Screening crystals of space group P-43m for a target Young's modulus

Among 12 crystals of space group P-43m, the search is for one with a Young's modulus of 688.15 GPa within 5.00 GPa, using PET-OMAD-S calculations in UPET 0.3.1, one candidate at a time.

The table below lists the mean nearest-neighbour distance for each candidate, taken from earlier calculations.

\begin{tabular}{lr}
\hline
candidate & mean nearest-neighbour distance (Å) \\
\hline
In4SbAs3 & 2.671 \\
Si5Ge3 & 2.373 \\
ZnHg3Se4 & 2.530 \\
InB3P4 & 2.089 \\
NaLi7Se4 & 2.599 \\
SiGe4Sn3 & 2.513 \\
LuPtBi & 2.848 \\
Zn4TeSe3 & 2.475 \\
Mg3Cd5Si4 & 2.736 \\
GeC7 & 1.643 \\
Li4Zn4AsP3 & 2.471 \\
In4PN3 & 2.233 \\
\hline
\end{tabular}

In earlier results for crystals of space group P-43m, the Young's modulus is mostly lower where the mean nearest-neighbour distance is larger. This is used to choose the next candidate.

For SiGe4Sn3, the first candidate, the Young's modulus comes out as 64.34 GPa.

This is too low, so a crystal with a smaller mean nearest-neighbour distance is next: GeC7, with 1.643 Å. It gives 687.67 GPa.

Its value matches the target of 688.15 GPa within the tolerance, so the search ends here.